### Search for the biaxial strain in the (0001) plane that gives WMoSi2C4 (P3m1) a target in-plane stress

For WMoSi2C4 (P3m1), the biaxial strain in the (0001) plane is varied until the in-plane stress equals 3.851 GPa within 0.400 GPa. All runs use PBEsol in GPAW 26.7.0. Only the settings -1, -0.5, +0.5 and +1 % can be used for runs.

First, +0.5 % is tried, giving 2.101 GPa.

The value so far is too low. Since more stretching needs more tensile stress, +1 % was run next. It gave 4.093 GPa. This is close enough to the target. The search was completed in two runs.